Finding the share of Sr replaced by Ba that gives SrHg (CsCl type) a chosen volume per atom

Using PBEsol in ABINIT 10.8.3, we search for the share of Sr replaced by Ba at which the volume per atom of SrHg (CsCl type) comes to 31.6 Å³, allowing a deviation of 0.2 Å³. The calculations cover only the settings 0, 33.3, 66.7 and 100 %.

The first run, at 100 %, gives 34.5 Å³.

An extreme setting starts the search, and its result exceeds the target. This leaves candidates on one side only. Among them, 33.3 % comes next and gives 31.6 Å³. With this value inside the tolerance, the search stops. It takes two runs in all.